**Finding the share of Th replaced by Gd that gives ThFe3 (R-3m) its wanted maximum atomic spin moment**

At which share of Th replaced by Gd does the maximum atomic spin moment of ThFe3 (R-3m) reach 6.802 μB, within 0.004 μB? Calculations with PBEsol+U in VASP 6.6.1 answer this. Before these calculations, the crystal structures were relaxed with PBEsol. Only the settings 0, 33.3, 66.7 and 100 % are available for a run, and the search stays within them.

A first run at 33.3 % returns 6.741 μB. We need a second point, because the value is too low and one run does not show the way. At 100 % we get 6.801 μB. With this value inside the tolerance, no further run is needed.